Among 11 crystals of space group R-3c, we want the one whose minimum direct gap lies within 0.30 eV of 7.68 eV. We calculate the minimum direct gap for one candidate at a time with GLLB-SC, using GPAW. Before these calculations, all structures had been relaxed with PBEsol.

The mean atomic mass is already known for every candidate and is listed below.

```json
[
  {"candidate": "SrCO3", "mean atomic mass (u)": 29.53},
  {"candidate": "Al2O3", "mean atomic mass (u)": 20.39},
  {"candidate": "AgNO3", "mean atomic mass (u)": 33.97},
  {"candidate": "AlH3", "mean atomic mass (u)": 7.50},
  {"candidate": "GaF3", "mean atomic mass (u)": 31.68},
  {"candidate": "AlF3", "mean atomic mass (u)": 20.99},
  {"candidate": "In2S3", "mean atomic mass (u)": 65.16},
  {"candidate": "Sc2O3", "mean atomic mass (u)": 27.58},
  {"candidate": "TaAgO3", "mean atomic mass (u)": 67.36},
  {"candidate": "BaCO3", "mean atomic mass (u)": 39.47},
  {"candidate": "InF3", "mean atomic mass (u)": 42.95}
]
```

For crystals of space group R-3c, previous results indicate that the minimum direct gap mostly falls as the mean atomic mass rises: a higher mean atomic mass tends to mean a smaller minimum direct gap. The choice of candidate follows this trend.

The calculation for GaF3, our first candidate, returns 8.99 eV. Too high. We move to a crystal with a higher mean atomic mass, namely BaCO3 (39.47 u), which gives 8.29 eV. The last two results, joined by a straight line, indicate a mean atomic mass of about 46.26 u. The next candidate is therefore InF3, whose mean atomic mass of 42.95 u is closest, and the calculation gives 7.87 eV. That result is within the tolerance, so this crystal is the one sought.